This report tracks a search among 11 crystals of space group P3m1 that contain selenium for a band gap of 0.83 eV within 0.07 eV, using WC in FLEUR MaX-R8.1, one candidate per run. All calculations use structures relaxed with PBEsol.

The candidates and their known mean atomic masses are listed below.

| candidate | mean atomic mass (u) |
|---|---|
| MgZn2SeS2 | 49.69 |
| Cd2Hg2SeS3 | 100.14 |
| CdPbSe2 | 119.39 |
| Cd4TeSeS2 | 90.04 |
| MgZn3Se2S2 | 55.31 |
| CaZnSe2 | 65.85 |
| AuBiSe2 | 140.97 |
| Cd2Pb2SeS3 | 101.80 |
| MgZn2Se3 | 65.33 |
| Zn5CdSe6 | 76.09 |
| Cd3HgTe2SeS | 113.01 |

The choice is guided by earlier results for crystals of space group P3m1 that contain selenium: there, a higher mean atomic mass mostly means a smaller band gap.

1. Cd3HgTe2SeS comes first and gives 0.00 eV.
2. The value falls short, so we choose a lower mean atomic mass. Zn5CdSe6, with 76.09 u, gives 0.81 eV.

The target of 0.83 eV is met, and the search ends with this crystal.